## Tuning the volume per atom of WMo3Se4S4 (P3m1) by biaxial strain in the (0001) plane

We look for the biaxial strain in the (0001) plane at which the volume per atom of WMo3Se4S4 (P3m1) reaches 19.261 Å³, within 0.060 Å³, using MACE-MPA-0+D3(BJ) in MACE. Any run has to use one of -2, -1, 0, +1 and +2 %.

Starting at 0 %, the calculation yields 19.006 Å³. So far the result is too low. Given that stretching a crystal usually gives it more volume, +2 % is the natural next step, and it gives 19.589 Å³. A straight line through the last two runs reaches the target at about +0.9 %. The nearest available setting is +1 %, which gives 19.296 Å³. That is close enough to the target of 19.261 Å³, and the search stops here.